The task is to find, among 14 crystals that contain tellurium, a crystal whose minimum direct gap is 2.4 eV, to within 0.1 eV. Each candidate is calculated in turn with mBJ in VASP 6.6.1. The crystal structures were relaxed beforehand with PBE, a different method from the one used for these values.

The table below gives the known mean atomic mass of each candidate.

| candidate | structure | mean atomic mass (u) |
|---|---|---|
| GeBi2Te3S | Imm2 | 129.35 |
| GaCuTe2 | I-42d | 97.12 |
| Pb2TeSe | P-4m2 | 155.24 |
| Al2CdTe4 | I-4 | 96.68 |
| SrTe | rock salt | 107.61 |
| MgZnTe2 | Cmmm | 86.22 |
| Cu2HgSiTe4 | I-4 | 108.27 |
| Mg2Cd3Te4Se | R3m | 97.52 |
| Mg2TeS | P-4m2 | 52.07 |
| ZnHgTeSe | R3m | 118.14 |
| InSbTe3 | Cc | 123.88 |
| ZnCd2Te3 | I-4m2 | 112.17 |
| MgZnTe2 | P3m1 | 86.22 |
| Cd5Te3Se2 | R3m | 110.28 |

Earlier results for crystals that contain tellurium show that those with a higher mean atomic mass mostly have a smaller minimum direct gap, and this guides the choice of candidates. We begin with GaCuTe2. Its minimum direct gap comes out as 0.9 eV. That is too low, so the next candidate should have a lower mean atomic mass: Mg2TeS, at 52.07 u. It gives 2.8 eV. This is too high, so a crystal with a higher mean atomic mass comes next: MgZnTe2 (Cmmm), with 86.22 u. It gives 2.6 eV. Too high. Al2CdTe4, with a higher mean atomic mass of 96.68 u, comes next. It yields 2.4 eV. With this result the search ends: this crystal is the one that was looked for.